We want the pressure at which BaAl2SnO6 (P4/mmm) has a lattice parameter a of 3.74 Å, give or take 0.01 Å. The runs below use rigid-ion Morse in LAMMPS 22 Jul 2025. For this one, runs can be done at 0, 4, 8, 12 and 16 GPa and nowhere in between.

The first run, at 0 GPa, gives 3.79 Å. At this point the result is too high. The physics helps here: pressure usually shortens the lattice parameters. So 8 GPa is the sensible next step, and it returns 3.74 Å. That is within the tolerance, so the search stops here.